Finding the biaxial strain in the (010) plane at which ZrTiO4 (P2/c) has the wanted band gap

Using LDA in VASP 6.6.1, we search for the biaxial strain in the (010) plane that brings the band gap of ZrTiO4 (P2/c) to 3.02 eV, accepting any result within 0.01 eV. Before these calculations, the structures had already been relaxed with r2SCAN. Only the settings -3, -2, -1 and 0 % are available for runs.

A first run at 0 % yields 2.95 eV. The first run already used the setting at the end of the range, and its value came out too low. Only settings on one side remain, so the next run used -1 %, which gave 2.99 eV. Taking a straight line through the last two runs, we expect the target near -1.7 %. The run at -2 %, the nearest setting available, gives 3.02 eV. This result is inside the tolerance, so the search is complete.